Setting the biaxial strain in the (0001) plane to reach a chosen mean nearest-neighbour distance in SrMg2Sb2 (P-3m1)

We want to find the biaxial strain in the (0001) plane at which the mean nearest-neighbour distance of SrMg2Sb2 (P-3m1) reaches 2.938 Å, within 0.003 Å. We answer this with calculations using r2SCAN in VASP. Only the following settings are possible for the runs: -2, -1, 0, +1 and +2 %.

We start at +1 %. The result is 2.998 Å. It is known that stretching a crystal usually moves its atoms apart. The current value is too high, so the next setting was −1 %. This run gave 2.958 Å. Fitting a straight line to the last two runs, we expect the target at about −2.0 %. We run at −2 %, as close as we can get. The result is 2.939 Å. This is within the tolerance, and the search is finished.

Here are all the runs, from first to last.

```
strain (%)  mean nearest-neighbour distance (Å)
1                                         2.998
−1                                        2.958
−2                                        2.939
```